**Identifying, among crystals that contain vanadium, a crystal of given degree of spin polarisation near the Fermi level**

The aim is to identify, among 10 crystals that contain vanadium, a crystal whose degree of spin polarisation near the Fermi level is 86.25 % within 3.00 %. Candidates are calculated sequentially with vdW-DF-C09, using SIESTA. The calculations used structures previously relaxed with PBE. For each candidate, the mean atomic mass is known in advance. The values are as follows.

| candidate | structure | mean atomic mass (u) |
|---|---|---|
| VIrSi | P-62m | 90.42 |
| VPdSi | P-62m | 61.82 |
| Sr2VSbO6 | Pm | 44.39 |
| HfV2O6 | C222 | 41.82 |
| NaLaVO4 | I4mm | 39.55 |
| VPtSi | P-62m | 91.37 |
| NbVO4 | Cmmm | 34.64 |
| VRuSi | P-62m | 60.03 |
| VNiSi | P-62m | 45.91 |
| V2In2S3O3 | C2 | 47.57 |

The selection relies on a trend seen in earlier results for crystals that contain vanadium: a higher mean atomic mass mostly accompanies a lower degree of spin polarisation near the Fermi level.

The search begins with VIrSi, which gives 31.61 %.

As the result lies below the target, VRuSi is chosen next for its lower mean atomic mass of 60.03 u. It yields 18.47 %.

The result for VRuSi moved away from the target, contrary to the rule of thumb, so the mean atomic mass alone does not determine the outcome. The search continues. With the value too low, the next choice is NbVO4, whose mean atomic mass of 34.64 u is lower. The calculation gives 83.81 %.

The value is within the tolerance of the target, so this is the crystal that was looked for, and three runs were needed.